Which of the 11 single layers has an ionisation energy of 6.35 eV? A result within 0.07 eV is accepted, and the ionisation energy is obtained for each candidate separately from HSE06+D3(BJ) calculations in VASP. Before the values were computed, the structures were relaxed with PBE. The band gap of each candidate is known from earlier calculations and is listed in the table below.

| candidate | band gap (eV) |
|---|---|
| GeSn2Se6 | 1.024 |
| GaS | 3.291 |
| GeSnS4 | 1.833 |
| LiCuBr2 | 4.060 |
| Ga2TeSe | 2.168 |
| Al2NCl | 3.421 |
| Sb2Te3 | 1.153 |
| GeSnSe4 | 0.893 |
| GaGeTe | 1.367 |
| GeSnO4 | 4.433 |
| In2Te3 | 1.372 |

Among single layers, a larger band gap has mostly been found to go with a higher ionisation energy. The choice of candidates is guided accordingly. The first candidate chosen is GeSnO4. Its ionisation energy is calculated as 9.69 eV. A value above the target calls for a crystal with a smaller band gap. The choice falls on GeSn2Se6 (1.024 eV), which yields 6.41 eV. This crystal meets the target within the tolerance, and no further candidates are examined after two runs.